The task is to locate the pressure at which Ba2TiRuO6 (P4/mmm) reaches a density of 6.58 g/cm³, with a tolerance of 0.01 g/cm³. Calculations were done with PBE in VASP. Only the following settings can be checked: 0, 2, 4 and 6 GPa.

Run 1 was made at 6 GPa and gave 6.81 g/cm³. The value so far is too high. Since pressure raises the density, the next run moves to 2 GPa, which gives 6.66 g/cm³. Drawing a straight line through the last two results puts the target near −0.1 GPa. At 0 GPa, the nearest setting available, the result is 6.58 g/cm³. That is within tolerance of the target, so the search stops here.